Searching crystals that contain selenium for a given volume per atom

Which of 10 crystals that contain selenium has a volume per atom of 23.20 Å³, within 0.50 Å³? The volume per atom was calculated for one candidate at a time with r2SCAN+rVV10 in the unnamed code.

The following table gives the previously known mean atomic mass for every candidate.

```
candidate    structure  mean atomic mass (u)
Ga2Se3            Pnma                    75
NbMoSe4             Cm                    84
HfWSe4            P3m1                   113
Se2C          P4_2/mnm                    57
Bi2SeO2         I4/mmm                   106
ZnBe3Se3S          R3m                    45
Ti4Te3Se3S2       P3m1                    73
Hg2Pb2SeS3         R3m                   124
Pb2SeS            P4mm                   131
Bi5AsTe3Se3       P3m1                   145
```

The selection is guided by earlier results for crystals that contain selenium: in these, a higher mean atomic mass mostly goes with a larger volume per atom.

1. For Pb2SeS, the first candidate, the calculated volume per atom is 27.69 Å³.
2. To lower the result, a candidate with a lower mean atomic mass is needed. HfWSe4, at 113 u, gives 23.07 Å³.

The result falls within the tolerance, so this crystal is the one that was looked for, and the search ends after two runs.